The task is to find which of 10 crystals that contain titanium has a formation energy of -0.76 eV/atom, give or take 0.10 eV/atom. Each candidate is calculated in turn with r2SCAN, using VASP 6.6.1. Earlier calculations already provide the mean nearest-neighbour distance of each candidate, as listed below.

```
candidate         structure  mean nearest-neighbour distance (Å)
ZrTiV2Si4                Pm                                2.467
Ti2TaIrO8              Pmmm                                1.966
Hf4TiTaNb2Si8          Cmmm                                2.625
BaSrZrTiO6             Pmm2                                2.120
Hf2TiMoSi4             Pmmm                                2.594
TiTaV2O8                 Pm                                1.918
HfTiN                Pmn2_1                                2.137
TiTaNb2O8              Pmmm                                2.001
TiInAu2             Heusler                                2.862
TiPdSi         half-Heusler                                2.532
```

In earlier results for crystals that contain titanium, the mean nearest-neighbour distance and the formation energy have mostly risen together, so that a larger mean nearest-neighbour distance meant a higher formation energy. The search follows this trend.

For BaSrZrTiO6, tried first, the formation energy is -3.54 eV/atom.

The last result lies below the target, which calls for a larger mean nearest-neighbour distance. The candidate Hf4TiTaNb2Si8, at 2.625 Å, yields -0.39 eV/atom.

Joining the last two results with a straight line points to a mean nearest-neighbour distance near 2.566 Å. The closest remaining candidate is Hf2TiMoSi4, at 2.594 Å, which yields -0.34 eV/atom.

Contrary to what the mean nearest-neighbour distance suggested, Hf2TiMoSi4 takes the result further from the target. The rule of thumb has its limits, and we carry on. To bring the value down toward the target, we take TiPdSi, with a smaller mean nearest-neighbour distance of 2.532 Å. Its result is -0.71 eV/atom.

That result lies within the tolerance, which makes this crystal the one being sought. The search ends after four runs.